Among 9 crystals of space group P2/c that contain silicon, one with a volume per atom of 14.17 Å³ (tolerance 0.10 Å³) is sought. Each candidate is calculated in turn at the r2SCAN level in VASP 6.6.1. Known values of the mean atomic mass for all candidates are given in the following table.

```
candidate	mean atomic mass (u)
TiVSi4	35.19
TiTaSi4	56.86
ZrTiSi4	41.91
SiGeSn2	84.53
TiSiGe	49.53
Ti2Si3Ge	42.10
TiMoSi4	42.69
SiGeO4	27.45
ZrHfSi4	63.68
```

In earlier results for crystals of space group P2/c that contain silicon, mean atomic mass and volume per atom mostly increase together. Candidates are chosen accordingly. For ZrHfSi4, the first candidate, the calculated volume per atom is 16.28 Å³. Above target. Next is TiTaSi4, with a lower mean atomic mass (56.86 u). Result: 14.21 Å³. This meets the target of 14.17 Å³, so the search ends with this crystal after two runs.